This search looks among 10 crystals of space group Pm-3 for one with a maximum zone-centre phonon frequency without LO shift of 176 cm⁻¹, within 6 cm⁻¹. Candidates are calculated one by one with SevenNet-l3i5 in SevenNet 0.13.0.

For each candidate, earlier calculations provide the volume per atom. These values are given in the table.

```
candidate  volume per atom (Å³)
V6NiGe                     13.2
Ta6AuPd                    17.9
Cr6FeNi                    11.5
V6NiSn                     14.0
Mn6AlIn                    12.5
Ta6AgAu                    18.1
Ta6InSn                    19.0
V6NiSi                     12.8
AlInMo6                    16.1
V6AlAs                     13.7
```

We choose candidates using a trend in earlier results for crystals of space group Pm-3. In these, the maximum zone-centre phonon frequency without LO shift is mostly lower when the volume per atom is larger.

1. For V6NiSn, the first candidate, the calculated maximum zone-centre phonon frequency without LO shift is 231 cm⁻¹.
2. The result is above the target. The next choice is AlInMo6, with a larger volume per atom of 16.1 Å³. It gives 315 cm⁻¹.
3. This goes against the rule of thumb. AlInMo6 moved the result away from the target, so other factors besides the volume per atom matter. The search continues. Since the value is too high, we move to a larger volume per atom. The candidate is Ta6AgAu (18.1 Å³), which gives 192 cm⁻¹.
4. Since the value is too high, we move to a larger volume per atom. The candidate is Ta6InSn (19.0 Å³), which gives 174 cm⁻¹.

This is the crystal we were looking for. No more candidates are needed.